Adjusting biaxial strain in the (0001) plane to set the in-plane stress of Nb2V2WC5 (R-3m)

For Nb2V2WC5 (R-3m), the biaxial strain in the (0001) plane giving an in-plane stress of -11.325 GPa, within 1.000 GPa, was sought. The runs used PBEsol in VASP 6.6.1. Runs were available for -2, -1, +1 and +2 %, and only for these.

The run at +2 % came first and yielded 10.753 GPa. +1 % was run next and gave 5.500 GPa. It lay on the side indicated by physics, since more stretching needs more tensile stress and the value so far had been too high. The straight line through the last two points crossed the target at about -2.2 %. At -2 %, the nearest setting, the result was -11.611 GPa. The search ended here, since the result was within the tolerance.